In this exercise we ask at which share of Ge replaced by Si the band gap of ZnGeP2 (P-4m2) reaches 1.39 eV, within 0.02 eV. We answer it with HSE06 calculations in the unnamed plane-wave code. The available settings are limited to 0, 33.3, 66.7 and 100 %.

Our first try is at 0 %, and it comes out at 0.92 eV. We began at one end of the range and got a value below the target. The search can only continue in one direction now. Trying 66.7 % gives 1.35 eV.

We moved in the right direction, just not far enough. The next run, at 100 %, gives 1.46 eV. Settings 66.7 % and 100 % sit next to each other and bracket the target of 1.39 eV, but both results fall outside the tolerance. So there is no setting to report, only the closest one, 66.7 %, which gives 1.35 eV. Interpolating linearly between the two gives an estimate of about 79 %.